### Finding a given band gap among crystals that contain hafnium

This entry searches 11 crystals that contain hafnium for one whose band gap is 2.9 eV to within 0.2 eV. Candidates are calculated one after another with r2SCAN+rVV10, using the unnamed code. Values of the formation energy from earlier calculations are available for all candidates and are shown below.

```
candidate   structure  formation energy (eV/atom)
HfTiPb2O6        P4mm                       -2.71
ZrHfSi2C4          Cm                       -0.19
Hf3N2O3          Cmcm                       -3.00
Sr2HfSnO6       Fm-3m                       -3.12
ZrHfSe6           P-1                       -1.21
Sr2HfSnO6      P4/mmm                       -3.11
HfCl4            P2/c                       -2.17
Hf3Ge3N4O6       Amm2                       -1.87
HfGaAs2F        P-6m2                       -1.03
HfNbV2N4         P3m1                       -1.38
Y2HfSiO7           Cm                       -3.64
```

Earlier results for crystals that contain hafnium show that those with a higher formation energy mostly have a smaller band gap, and this guides the choice of candidates. The crystal Hf3Ge3N4O6 comes first, and its band gap turns out to be 1.5 eV. Since the result lies below the target, the next candidate should have a lower formation energy. The crystal HfTiPb2O6, with -2.71 eV/atom, gives 2.8 eV. The crystal HfTiPb2O6 meets the target with 2.8 eV, after two runs.